Choosing the strain along [0001] under uniaxial stress at which Cu5AuSn6 (P-3m1) attains a required uniaxial stress

At which strain along [0001] under uniaxial stress does the uniaxial stress of Cu5AuSn6 (P-3m1) reach -2.2 GPa, to within 0.2 GPa? Calculations with r2SCAN in VASP 6.6.1 are used to find out. Calculations can be run only at the following settings: -1.5, -0.75, +0.75 and +1.5 %.

The search starts at -0.75 %. The result there is -1.0 GPa. As things stand the result is too high. We know that more stretching needs more tensile stress, and this points towards -1.5 %. That setting gives -2.2 GPa. The value lies inside the tolerance, so the search finishes with two runs.